Using r2SCAN+rVV10 calculations in the unnamed code, one crystal at a time, we look among 9 films that contain nickel for a work function of 4.88 eV, within 0.03 eV.

Earlier calculations give the mean nearest-neighbour distance of each candidate, as listed in the table below.

| candidate | crystal structure | film | mean nearest-neighbour distance (Å) |
|---|---|---|---|
| NiPtSiGe(010) | P2_1/m | 7.1 Å | 2.3060 |
| GaNi7P2(100) | I4/mmm | 5.4 Å | 2.2353 |
| NiPdSi2(100) | Pmn2_1 | 8.5 Å | 2.2920 |
| Al6NiAg(010) | – | 12 Å, Ni at the surface | 2.5814 |
| Co2NiSi6(11-20) | P-3m1 | 7.5 Å | 2.2888 |
| MgGa3Ni4(10-10) | R-3m | 5.9 Å | 2.3925 |
| Al3NiPt(11-20) | P3m1 | 8.3 Å | 2.4459 |
| NiIrSn4(101) | P4/mmm | 14.5 Å | 2.6775 |
| LiNiSO(11-20) | P3m1 | 4.5 Å | 1.9674 |

Earlier results for films that contain nickel show that mean nearest-neighbour distance and work function mostly move in opposite directions, so that a larger mean nearest-neighbour distance tends to go with a smaller value of work function. We use this to guide the choice among the candidates. Beginning with Al6NiAg(010), we find 4.34 eV. That falls short, so we pick a candidate with a smaller mean nearest-neighbour distance, namely Co2NiSi6(11-20) (2.2888 Å), which yields 5.14 eV. Joining the last two results by a straight line, we expect the target near a mean nearest-neighbour distance of 2.3839 Å. The closest remaining candidate is MgGa3Ni4(10-10), at 2.3925 Å, which yields 4.24 eV. From a linear estimate through the last two results, the target should lie at a mean nearest-neighbour distance near 2.3188 Å. Of the candidates still open, NiPtSiGe(010) at 2.3060 Å is nearest. It gives 4.88 eV. The result meets the condition, so this is the crystal sought, found after four runs.